## Tuning the band gap of NaBr (rock salt) by strain along [001] under uniaxial stress

This memo records a search for the strain along [001] under uniaxial stress at which NaBr (rock salt) reaches a band gap of 5.045 eV, give or take 0.005 eV. All runs use r2SCAN in VASP 6.6.1. My runs are limited to -2, -1, 0, +1 and +2 %.

At +1 % the result is 5.000 eV.

This is below the target, but one run alone does not show the trend. The second run, at -1 %, gives 5.047 eV. This value is acceptable, and I stopped the search.